We seek, among 8 crystals of space group I4/mmm, a crystal whose elastic constant C44 equals 20.3 GPa to within 4.0 GPa. Each candidate is computed in turn with LDA in CP2K.

The table below lists the volume per atom of each candidate, known from earlier calculations.

```
candidate,volume per atom (Å³)
YSc2GaN4,11.4
YSc2InN4,12.1
Ca4Bi2O,24.9
Pb3SeS2,25.3
Si,20.7
VCo2Si2,11.7
Ca4As2O,21.6
Ge,23.1
```

The choice of candidates relies on a trend from earlier results for crystals of space group I4/mmm: a larger volume per atom mostly goes with a lower elastic constant C44.

For Ca4Bi2O, the first candidate, the calculated elastic constant C44 is 28.3 GPa. Next is Pb3SeS2, whose volume per atom of 25.3 Å³ is larger. Its result is 20.9 GPa. Matching the target of 20.3 GPa, this crystal is the one sought, found after two runs.